**Biaxial strain in the (0001) plane and the effective electron mass of NaS (P6_3/mmc)**

For NaS (P6_3/mmc), the question is which biaxial strain in the (0001) plane gives an effective electron mass of 0.643 mₑ within 0.007 mₑ. Each run is a PBE+D3(BJ) calculation in GPAW 26.7.0. The answer is limited to the computed settings, which are 0, +1, +2 and +3 %.

The first run, at 0 %, gives 0.495 mₑ. Because the first run, at the end of the range, gave too low a value, all remaining candidates lie on one side. The next is +1 %, with a result of 0.534 mₑ.

The last two results, joined by a straight line, point to about +3.8 %. At +3 %, the nearest setting, the result is 0.644 mₑ. The result meets the target of 0.643 mₑ within the tolerance. The search is complete.